The band gap of crystals of three elements and how to select by it

We want to find, among 14 crystals of three elements, a crystal with a band gap of 4.98 eV, allowing 0.10 eV either way. The band gap is calculated one candidate after another with WC in ABINIT 10.8.3. The calculations were done on structures relaxed beforehand with a separate method, HSE06.

The table below gives the mean atomic mass of each candidate, which is known in advance.

```
candidate           mean atomic mass (u)
SiSn3O8 (P3)                          43
GaCuO2 (R-3m)                         41
GaCuS2 (R-3m)                         49
Si2N2O (Cmc2_1)                       20
AlAgS2 (I-42d)                        50
GaAgTe2 (I-42d)                      108
SrCu2O2 (I4_1/amd)                    49
InAlSb2 (P3m1)                        96
SnSiO4 (P6_3)                         35
KNbO3 (P4mm)                          36
InAlN2 (P3m1)                         42
AlInP2 (P3m1)                         51
SrSnO3 (Imma)                         51
AlInAs2 (P3m1)                        73
```

For crystals of three elements, earlier results indicate that mean atomic mass and band gap mostly run against each other. A higher mean atomic mass tends to mean a smaller value of band gap, and we let this steer the search.

Beginning with AlAgS2, we find 1.81 eV. This is too low, so we turn to a crystal with a lower mean atomic mass: Si2N2O, whose mean atomic mass is 20 u. It gives 5.03 eV. The result meets the condition, so this is the crystal sought, found after two runs.